### Locating a target minimum direct gap for YAlO3 (Imma) by scanning the strain along [001] under uniaxial stress

This work finds, by LAK calculations with VASP 6.6.1, the strain along [001] under uniaxial stress for which the minimum direct gap of YAlO3 (Imma) equals 5.20 eV to within 0.01 eV. Geometry relaxation had been carried out with PBEsol before these calculations. Runs are available at -0.75, 0, +0.75 and +1.5 % and at no intermediate values.

We start at +0.75 % and obtain 5.08 eV. This is too low, and one run does not indicate the direction, so a second run at +1.5 % follows. It gives 5.02 eV.

Linear estimation from the last two points suggests about -0.75 %, so -0.75 % is run next, yielding 5.20 eV. Agreement with the target of 5.20 eV is within the tolerance, which concludes the search after three runs.